The biaxial strain in the (100) plane is sought at which Sr2RuSnO6 (I4/m) has a volume per atom of 13.349 Å³ within 0.020 Å³. Each run is a MACE-MPA-0 calculation in MACE. The choice of setting is restricted to -1.6, -0.8, 0, +0.8 and +1.6 %.

First run: 0 %, with 13.238 Å³. The value so far is too low. Since stretching a crystal usually gives it more volume, the next setting is +1.6 %, which gives 13.463 Å³. A linear estimate from the last two runs puts the target near +0.79 %. The closest setting available is +0.8 %, which gives 13.349 Å³. The result is within the tolerance, so the search stops here, after three runs.